Target for this search: a minimum direct gap of 0.873 eV, within 0.030 eV, among 9 crystals that contain germanium. Candidates are calculated in turn with PBEsol in VASP 6.6.1. All structures come from an earlier relaxation with rVV10.

Known values of mean atomic mass for the candidates are collected below.

\begin{tabular}{lrr}
\hline
candidate & structure & mean atomic mass (u) \\
\hline
Sc2Ge2O5 & P-3m1 & 35 \\
Lu2Ge2O5 & P-3m1 & 64 \\
Y2Ge2O5 & P-3m1 & 45 \\
Sc2Ge2Te5 & P-3m1 & 97 \\
GeBi3SbTe7 & P3m1 & 143 \\
Y2Ge2Te5 & P-3m1 & 107 \\
Ge2SeS & P2\_1/m & 64 \\
Ge2Sb2Te5 & P-3m1 & 114 \\
InGeBi3Te7 & P3m1 & 142 \\
\hline
\end{tabular}

Guiding the choice is a rule from earlier results for crystals that contain germanium: as mean atomic mass rises, minimum direct gap mostly falls.

A first calculation on InGeBi3Te7 yields 0.498 eV. The value lies below the target. A candidate with a lower mean atomic mass is needed. Y2Ge2Te5, at 107 u, gives 0.856 eV. This crystal is the one that was looked for, and the search ends here.